# Screening crystals of space group R3m that contain sulfur by mean nearest-neighbour distance

Which of 15 crystals of space group R3m that contain sulfur has a mean nearest-neighbour distance of 2.424 Å, within 0.020 Å? Mean nearest-neighbour distance is calculated one candidate at a time with PET-OMat-S in UPET 0.3.1. Known mean atomic mass of the candidates:

\begin{tabular}{lr}
\hline
candidate & mean atomic mass (u) \\
\hline
LiInS2 & 46.47 \\
Zn5Se2S3 & 58.10 \\
Zn2Pb3Se2S3 & 100.65 \\
Cd8Te3Se4S & 101.88 \\
Zn4CdTeS4 & 62.98 \\
TaCu3SeS3 & 68.34 \\
ScAgS2 & 54.24 \\
LiCrSeS & 42.49 \\
ZnBe3Se3S & 45.17 \\
CdSn4Te2S3 & 93.86 \\
ZnCd3SeS3 & 72.22 \\
Ge4SnTe4S & 95.17 \\
Sn4Te3S5 & 84.83 \\
MnAlSbS & 58.94 \\
GaAuSeS & 94.43 \\
\hline
\end{tabular}

For crystals of space group R3m that contain sulfur, earlier results link a higher mean atomic mass mostly to a larger mean nearest-neighbour distance, which guides the next choice. Run 1 is Ge4SnTe4S, with mean nearest-neighbour distance at 2.823 Å. This is too high, so a crystal with a lower mean atomic mass is taken next: LiInS2, whose mean atomic mass is 46.47 u. It gives 2.427 Å. It is within tolerance, so this is the crystal sought.